Calculations with r2SCAN, carried out in GPAW for one candidate after another, are used to find which of 12 crystals of space group R32 has a band gap of 4.52 eV within 0.20 eV. Each candidate has a mean nearest-neighbour distance known from earlier calculations. These values appear in the following table.

| candidate | mean nearest-neighbour distance (Å) |
|---|---|
| CaZrAl2O6 | 1.94 |
| YGa3B4O12 | 1.51 |
| Au5Sn | 2.94 |
| ScGaO3 | 2.00 |
| BaAl2B2O7 | 1.57 |
| LaLuAl2O6 | 1.98 |
| Ga3InB4O12 | 1.50 |
| Ag3SBr | 2.57 |
| Cu5Sn | 2.61 |
| Ta2MoN3 | 2.20 |
| LaYAl2O6 | 1.99 |
| TaNb2N3 | 2.22 |

For crystals of space group R32, earlier results link a larger mean nearest-neighbour distance to a smaller band gap in most cases. The choice of the next candidate follows this rule.

1. For LaYAl2O6, the first candidate, the calculation gives 5.06 eV.
2. Above the target as it is, this result calls for a crystal with a larger mean nearest-neighbour distance. The choice falls on ScGaO3, with 2.00 Å, which gives 4.54 eV.

The crystal sought is therefore this one, found within the tolerance of the target after two runs.